Matching a target elastic constant C44 within a set of crystals with the Heusler structure that contain gold

Among 9 crystals with the Heusler structure that contain gold, one with an elastic constant C44 of 69 GPa ± 1 GPa is sought. Each candidate is calculated in turn, using PBEsol in VASP 6.6.1.

Earlier calculations give the following values of formation energy for the candidates.

\begin{tabular}{lr}
\hline
candidate & formation energy (eV/atom) \\
\hline
Ca2AuP & -0.916 \\
TiInAu2 & -0.335 \\
HfGaAu2 & -0.437 \\
MgScAu2 & -0.766 \\
Mg2CdAu & -0.366 \\
TiGaAu2 & -0.353 \\
HfInAu2 & -0.443 \\
HfAlAu2 & -0.553 \\
Ba2AuP & -0.893 \\
\hline
\end{tabular}

Earlier results for crystals with the Heusler structure that contain gold show that those with a higher formation energy mostly have a higher elastic constant C44. This guides the choice of candidates.

Candidate 1, Ba2AuP: elastic constant C44 22 GPa.

Below target. TiInAu2, whose formation energy is higher at −0.335 eV/atom, gives 69 GPa.

This crystal is the one sought. Search complete.